Among 11 crystals that contain germanium, a crystal with a minimum direct gap of 0.775 eV, within 0.020 eV, is sought. Candidates are calculated one after the other with optB88-vdW in SIESTA 5.4.2. Relaxation of the crystal structures was carried out earlier with rev-vdW-DF2.

Known values of the mean atomic mass are available for every candidate, as listed here.

\begin{tabular}{lr}
\hline
candidate & mean atomic mass (u) \\
\hline
Ge4Te3S (Pm) & 88.17 \\
Sc2Ge2Te5 (P-3m1) & 97.02 \\
GeSe (R3m) & 75.80 \\
Ge4Se3S (Pmc2\_1) & 69.94 \\
Ge2SeS (P2\_1/m) & 64.07 \\
ScGe2SbSe5 (P3m1) & 78.54 \\
Sc2Ge2Se5 (P-3m1) & 70.00 \\
GeSnSeS (P2\_1/m) & 75.59 \\
ScGe2SbS5 (P3m1) & 52.48 \\
Ge2Sn2TeSe3 (Pm) & 93.40 \\
GeBiSbTe4 (R3m) & 130.54 \\
\hline
\end{tabular}

The selection is guided by a trend seen in earlier results for crystals that contain germanium: where the mean atomic mass is higher, the minimum direct gap is mostly smaller.

A first calculation was made for GeSnSeS, giving 0.996 eV. Since the result was too high, Sc2Ge2Te5 was chosen next for its higher mean atomic mass of 97.02 u. A value of 0.774 eV was obtained. With 0.774 eV, Sc2Ge2Te5 meets the target. In total, two runs were made.